The question: at which pressure does the band gap of H3C3S (P2_1/c) reach 1.337 eV, within 0.040 eV? We answer it with TASK calculations in VASP 6.6.1. The structures used here come from an earlier relaxation with r2SCAN+D3(BJ). The setting is limited to a fixed set. It can take 0, 2, 4, 6 and 8 GPa, and nothing in between.

The first run is at 2 GPa. It gives 1.687 eV. The value is too high. We do not yet know the direction, so we try 6 GPa. This gives 1.324 eV. The result lies within the tolerance, so the search is over. Interpolated between runs: 1.337 eV at about 5.86 GPa.